To find the share of Ag replaced by Co that brings the density of states near the Fermi level of Ag (fcc) to 1.286 states/eV per atom within 0.003 states/eV per atom, runs with LDA in FLEUR MaX-R8.1 are made at several settings. The structures used here had been relaxed beforehand with PBEsol. Runs could be performed at 0, 50, 75 and 100 % and at no other settings.

The first run, at 0 %, gives 0.293 states/eV per atom.
With the first run placed at the extreme end of the range and its result too low, the search could only move in one direction. 75 % was therefore tried next, giving 1.295 states/eV per atom.
Since the results at 0 % and 75 % bracket the target, 50 %, which lies between them, comes next and gives 1.288 states/eV per atom.
Since this is within the tolerance of the target value, the search was complete after three runs.
Interpolating between the runs places the exact value of 1.286 states/eV per atom at about 49.9 %.